To find the share of Nb replaced by Ta at which Nb3Co3SiGe2 (P-62m) has a formation energy of −0.50 eV/atom (within 0.01 eV/atom), calculations were run with PBEsol using GPAW 26.7.0. Calculations exist at 0, 33.3, 66.7 and 100 %. Settings in between were not run.

The search starts at 33.3 %, where the result is −0.54 eV/atom.

Too low so far. A second point is needed to find the direction, and the run at 0 % gives −0.56 eV/atom.

The last two runs define a straight line that meets the target at about 100 %. The nearest setting available is 100 %, where the calculation gives −0.49 eV/atom.

That lies close enough to the target of −0.50 eV/atom, so no further runs are needed.